We search 13 crystals of space group I-4 for one with a formation energy of −3.50 eV/atom. A deviation of up to 0.10 eV/atom is accepted. Each candidate is calculated in turn with WC in SIESTA 5.4.2.

The table below gives the volume per atom for each candidate. These values come from earlier calculations.

| candidate | volume per atom (Å³) |
|---|---|
| Cd2GeSnAs4 | 27.0 |
| Zn2SiSnSb4 | 29.6 |
| La8SnPb5 | 33.5 |
| AlGaAu2S4 | 21.0 |
| InTlAg2S4 | 24.8 |
| Zn2SiSnAs4 | 23.6 |
| ZnCu2SiS4 | 17.7 |
| Zr2SiGeO8 | 10.2 |
| MgHgSn2As4 | 28.5 |
| GaInHgTe4 | 32.8 |
| Cd2GePbAs4 | 27.7 |
| Zr2HfTiO8 | 10.9 |
| ZnCdSn2Sb4 | 33.4 |

We use a rule from earlier results for crystals of space group I-4. In these crystals, the formation energy mostly rises with the volume per atom. So a larger volume per atom points to a higher formation energy. The search begins with AlGaAu2S4, which gives −0.48 eV/atom. The value is too high. We therefore choose a crystal with a smaller volume per atom. That crystal is Zr2HfTiO8, with 10.9 Å³. It gives −3.53 eV/atom. The value meets the target of −3.50 eV/atom. The search ends with this crystal.